**The band gap of GaCuSeS (Cc) as a function of pressure**

We want to find the pressure at which the band gap of GaCuSeS (Cc) comes to 0.607 eV, to within 0.020 eV, and use PBEsol calculations in VASP for this purpose. It is worth keeping in mind that the runs are limited to a fixed set of settings, namely 0, 2, 4 and 8 GPa.

At 0 GPa, the starting point, the result is 0.496 eV.

Since the first run, made at the end of the range, gave a value that was too low, every setting that could raise it lies on the same side. We take 4 GPa next and find 0.710 eV.

The linear estimate from the last two runs is about 2.1 GPa. The nearest available setting is 2 GPa, and there the value is 0.606 eV.

With this value inside the tolerance, the search is complete after three runs.